The task was to find a crystal with a density of 5.0 g/cm³, within 0.1 g/cm³, among 8 crystals that contain sodium. Calculations used PET-OMat-S in UPET 0.3.1, one crystal after another.

For each candidate, the mean atomic mass was known in advance. The table gives it.

```
candidate	structure	mean atomic mass (u)
K3NaCrCl6	R-3m	37
NaSn2As2	R-3m	82
NaTiO2	R-3m	26
Cs2NaYCl6	Fm-3m	59
NaLiNb2Se6	Amm2	69
NaClO4	Cmcm	20
NaLiAg2Te2	P-3m1	83
NaCaAsO4	Pnma	29
```

We relied on a trend seen in crystals that contain sodium. Where the mean atomic mass was higher, the density was mostly higher too. The next candidate was picked on that basis. The first candidate was K3NaCrCl6. Its density came out as 2.0 g/cm³. The result was below the target. We chose NaSn2As2, whose mean atomic mass was higher at 82 u. It gave 5.1 g/cm³. This crystal met the target of 5.0 g/cm³. The search ended.